## Tuning the density of TaCo3 (Cu3Au type) by strain along [001] under uniaxial stress

Target: a density of 12.781 g/cm³ for TaCo3 (Cu3Au type), within 0.007 g/cm³. Calculations with r2SCAN in the unnamed plane-wave code search over strain along [001] under uniaxial stress. Runs can be made at -1, 0, +1 and +2 % and at no other settings.

At 0 %, the result is 12.732 g/cm³. The current value is too low. As stretching a crystal usually lowers its density, the search steps to -1 % and obtains 12.779 g/cm³. That is close enough to 12.781 g/cm³, within tolerance, so no further run is made.